Which biaxial strain in the (001) plane brings the volume per atom of Zr2Ru3MoSi3 (Amm2) to 15.32 Å³, give or take 0.02 Å³? The answer comes from r2SCAN calculations in VASP 6.6.1. Results are available for -0.75, 0, +0.75 and +1.5 %, and nowhere in between.

At 0 %, the starting run gives 15.20 Å³. The value so far is too low. Since stretching a crystal usually gives it more volume, the next run uses +1.5 %, which gives 15.46 Å³. By a linear estimate from the last two runs, the target lies at about +0.69 %. Running at +0.75 %, the nearest available setting, gives 15.33 Å³. This is within the tolerance, so the search ends here.

Each run mentioned so far is given below, in order of execution.

```
strain (%),volume per atom (Å³)
0,15.20
1.5,15.46
0.75,15.33
```